For GaIn3O6 (R3), the question is which share of In replaced by Al gives a volume per atom of 9.159 Å³ within 0.200 Å³. Each run is a SevenNet-l3i5 calculation in SevenNet. The entries for this crystal cover 0, 33.3, 66.7 and 100 % and no other settings.

At 0 %, the starting point, the result is 12.400 Å³. Because the first run, at the end of the range, gave too high a value, all remaining candidates lie on one side. The next is 33.3 %, with a result of 11.030 Å³. The last two results, joined by a straight line, point to about 79 %. At 66.7 %, the nearest setting, the result is 10.010 Å³. Drawing a straight line through the last two runs puts the target near 95 %. The closest available setting is 100 %, which gives 9.064 Å³. This satisfies the tolerance. No more settings are tried.